Which strain along [100] under uniaxial stress gives TaNO (P2_1/c) an effective electron mass of 1.03 mₑ, to within 0.02 mₑ? Calculations with PBE in VASP 6.6.1 are used to find out. Consider only 0, +1, +2 and +3 %, since runs at any other setting are not possible here.

At +1 %, the calculation yields 0.93 mₑ. The value is below the target, and a single point gives no direction. We therefore try 0 %, which gives 0.84 mₑ. A linear estimate based on the last two runs gives about +2.1 %. At +2 %, the nearest available setting, the result is 1.04 mₑ. The value is accepted. In total, three runs were made.